# Finding the biaxial strain in its plane that gives InGe2SbS5 (single layer) a target band gap

The band gap of InGe2SbS5 (single layer) should come to 0.790 eV, within 0.005 eV. I search over the biaxial strain in its plane, with LDA in GPAW. The structures were relaxed beforehand with r2SCAN. I can only run the calculation at 0, +1.2, +2.4 and +3.6 %.

The first run, at +3.6 %, gives 0.594 eV. Since the first run sat at an extreme setting and gave too low a value, only one direction is left to search. The next run used +2.4 %. It gave 0.714 eV. The last two points, joined by a straight line, put the target near +1.6 %. Closest available: +1.2 %. It gives 0.779 eV. The last step went the right way, only not far enough. At 0 % the result is 0.792 eV. This result is within the tolerance, so no further runs are needed.